The search covers 10 crystals that contain scandium. Target: an effective hole mass of 0.678 mₑ, within 0.050 mₑ. Each run is one PBEsol calculation in FLEUR for one candidate.

Here is the band gap for each candidate, taken from earlier calculations.

```
candidate	structure	band gap (eV)
NaScO2	R-3m	4.0
Sc8AlInN10	P4/m	0.6
Sc2AlGaN4	P4/mmm	0.4
Sc2AlGaO6	R3	4.4
Sc3AlN4	P-43m	2.4
ScBiSeO2	I4mm	1.3
ScAlGa2N4	P-4m2	2.2
YSc2GaN4	I4/mmm	0.4
Sc3BiN4	C2/m	0.6
ScAlInN3	Imm2	1.9
```

Earlier results for crystals that contain scandium give a useful rule. A larger band gap mostly comes with a larger effective hole mass. So the band gap guides the choice.

We start with Sc3BiN4. The result is 0.409 mₑ. Since the result is too low, we choose a crystal with a larger band gap. This is ScBiSeO2, at 1.3 eV. Its result is 0.455 mₑ. Too low. We move to a larger band gap and pick ScAlInN3, whose band gap is 1.9 eV. This gives 0.494 mₑ. This is too low. So the next crystal should have a larger band gap. We take Sc3AlN4, with band gap 2.4 eV. It gives 1.928 mₑ. A straight line through the last two results puts the target at a band gap of about 2.0 eV. Of the remaining candidates, ScAlGa2N4 comes nearest (2.2 eV). It gives 0.904 mₑ. The search ends here without a match. The results so far and the search rule place the wanted band gap between 1.9 eV and 2.2 eV. No untried candidate falls in that range. The closest result is that of ScAlInN3, at 0.494 mₑ.